The search covers 12 films that contain phosphorus, looking for one with an ionisation energy of 5.6 eV, within 0.1 eV. Each candidate is calculated separately with vdW-DF-C09 in SIESTA. The atomic positions and cell shapes were taken from PBEsol relaxations done beforehand. Earlier calculations supply one number per candidate, the band gap:

| candidate | crystal structure | film | band gap (eV) |
|---|---|---|---|
| Ga3SbP2(11-20) | P3m1 | 8.0 Å | 0.875 |
| Al2Ga2P3Cl3(100) | C2 | 20.5 Å | 1.243 |
| Ga3AsP2(100) | I-4m2 | 7.8 Å | 1.046 |
| Al3Ga2AsP4(11-20) | R3m | 3.9 Å | 1.995 |
| Bi4PClO4(010) | C2/m | 7.7 Å | 1.001 |
| GaIn2AsP2(010) | Imm2 | 18.4 Å | 0.878 |
| CdSnP2(11-20) | R3m | 4.2 Å | 1.350 |
| GaP(110) | zinc blende | 17.3 Å | 0.975 |
| Ga2AsP(110) | – | 8 Å, As at the surface | 0.978 |
| InBAsP(11-20) | P3m1 | 7.4 Å | 0.775 |
| Ga2PN(11-20) | P3m1 | 5.3 Å | 1.057 |
| AlB3PN3(010) | Cm | 4.2 Å | 0.624 |

Among films that contain phosphorus, a larger band gap has mostly gone with a higher ionisation energy in earlier results, and the search uses this to pick candidates. The search starts with GaP(110), whose ionisation energy turns out to be 5.2 eV. The result lies below the target. We move to a crystal with a larger band gap, CdSnP2(11-20) (1.350 eV), and get 5.4 eV. That is too low, so the next candidate should have a larger band gap: Al3Ga2AsP4(11-20), at 1.995 eV. It gives 5.6 eV. That is close enough to the target to end the search, after three runs, with this crystal.